### Which of the crystals of the Cu3Au type has the wanted minimum optical phonon frequency

Among 13 crystals of the Cu3Au type, we looked for one with a minimum optical phonon frequency of 187.5 cm⁻¹, allowing 5.0 cm⁻¹, and evaluated the candidates one by one with HSE06 in the unnamed plane-wave code.

Earlier calculations provide the mean nearest-neighbour distance for the candidates, as summarised in the table.

| candidate | mean nearest-neighbour distance (Å) |
|---|---|
| FeNi3 | 2.516 |
| CoNi3 | 2.501 |
| CoCu3 | 2.585 |
| Fe3As | 2.645 |
| AgPt3 | 2.800 |
| TiNi3 | 2.521 |
| Fe3Pt | 2.673 |
| NbRh3 | 2.719 |
| TiAl3 | 2.798 |
| PtRu3 | 2.682 |
| VAu3 | 2.913 |
| Al3Pt | 2.763 |
| TiIr3 | 2.711 |

In earlier results for crystals of the Cu3Au type, the minimum optical phonon frequency was mostly lower where the mean nearest-neighbour distance was larger. The search uses this as a guide.

For CoNi3, the first candidate, the minimum optical phonon frequency is 197.6 cm⁻¹. This is too high, so we turned to a crystal with a larger mean nearest-neighbour distance: TiNi3, whose mean nearest-neighbour distance is 2.521 Å, gives 185.7 cm⁻¹. The result falls within the tolerance, so this is the crystal the search was looking for.